This section concerns the biaxial strain in the (001) plane needed for the minimum direct gap of GeSnO4 (P2_1/c) to reach 0.38 eV, within a tolerance of 0.01 eV. I ran PBEsol calculations in SIESTA at successive settings. The structures used here had been relaxed with PBE in advance. Calculations can be carried out only at the following settings: -0.8, 0, +0.8 and +1.6 %.

My first run used 0 % and gave a value of 0.44 eV. The result is too high, but one point cannot show the direction of change, so I added a run at −0.8 %. This gave 0.52 eV. A straight line through the last two runs reaches the target at about +0.60 %. The nearest available setting is +0.8 %, which gave 0.39 eV. This lies within the tolerance around the target of 0.38 eV, so I ended the search after three runs.

Below, each of the runs described above appears in the order in which I performed it.

```
strain (%)  minimum direct gap (eV)
0                              0.44
−0.8                           0.52
0.8                            0.39
```